The task is to find which of 10 point defects in crystals that contain nitrogen has a substitution energy of 1.56 eV, within 0.09 eV. Single-candidate runs with PBEsol in VASP 6.6.1 are used. The change in volume per atom of each candidate, known from earlier calculations, is listed below.

\begin{tabular}{lrrr}
\hline
candidate & crystal structure & defect & change in volume (\%) \\
\hline
Al2Ga3InN6 & P3m1 & Cd-doped, cell of 48 atoms & 1.218 \\
MgSiN2 & Pna2\_1 & Ga-doped, cell of 32 atoms & 1.979 \\
Ta2NbN3 & P3 & Mo-doped, cell of 36 atoms & -0.283 \\
InN & zinc blende & C-doped, cell of 32 atoms & 0.450 \\
LaBN2 & P-1 & S-doped, cell of 24 atoms & 3.667 \\
Ti4BS2N & P-3m1 & As-doped, cell of 32 atoms & 4.623 \\
Ca6Pb2SeN & Fm-3m & P-doped, cell of 40 atoms & -0.159 \\
HfTi2CN2 & P3m1 & W-doped, cell of 24 atoms & -1.438 \\
AlB5N6 & R3 & O-doped, cell of 48 atoms & 0.548 \\
SrHfC3N6 & R3 & Ca-doped, cell of 44 atoms & -1.437 \\
\hline
\end{tabular}

The selection uses a trend seen in earlier results for point defects in crystals that contain nitrogen: a larger change in volume per atom mostly comes with a higher substitution energy.

1. Starting with P-doped Ca6Pb2SeN gives 1.68 eV.
2. This is too high, so a crystal with a smaller change in volume per atom is next: Mo-doped Ta2NbN3, with a change in volume per atom of −0.283 %. It gives 1.61 eV.

This meets the target within the tolerance, and the search among the crystals ends here.